In this section I try to find which of 13 films with (100) faces has an ionisation energy of 6.192 eV to within 0.100 eV, calculating the ionisation energy of one candidate after another with PBEsol in VASP 6.6.1. From earlier calculations, the band gap is available for every candidate, as shown in the following table.

```
candidate        crystal structure                     film  band gap (eV)
AlGaO3(100)                   C2/m                   11.7 Å          3.119
Sc2AlIn2N5(100)                  –   9 Å, Al at the surface          0.215
NaMgAs(100)                 P4/nmm                   10.9 Å          0.770
Cs5Br4Cl(100)                 I4/m                   16.9 Å          4.072
RbAuO2(100)                   Cmcm                   11.8 Å          0.931
TaNbO5(100)                 Pmn2_1                    9.6 Å          2.108
MgTa2O6(100)              P4_2/mnm                    4.7 Å          3.298
AlGa3O6(100)                     –  12 Å, Al at the surface          2.547
Hg5SeS4(100)                 I-4m2                    6.3 Å          0.757
LiBiTeSe(100)               Pmn2_1                    4.4 Å          1.218
Cd5SeS4(100)                  Imm2                    4.2 Å          2.055
K2Na3Cl5(100)               I4/mmm                    4.2 Å          4.634
Pb3Se2S(100)                  Immm                    8.5 Å          1.074
```

For films with (100) faces, earlier results indicate that a larger band gap usually goes together with a higher ionisation energy. This helped in deciding which candidate to try.

The search begins with AlGaO3(100), for which the calculation gives 6.833 eV.

The result is too high, which points to a smaller band gap. The next candidate is therefore AlGa3O6(100), with a band gap of 2.547 eV, and it gives 6.777 eV.

This is too high, so the next candidate should have a smaller band gap: Cd5SeS4(100), with a band gap of 2.055 eV, which gives 5.915 eV.

Drawing a straight line through the last two results, the target would be reached at a band gap of about 2.213 eV, so the nearest remaining candidate, TaNbO5(100) (2.108 eV), was calculated next and gives 6.201 eV.

As this falls within the allowed deviation from 6.192 eV, this crystal is the one that was sought, and the search stopped here.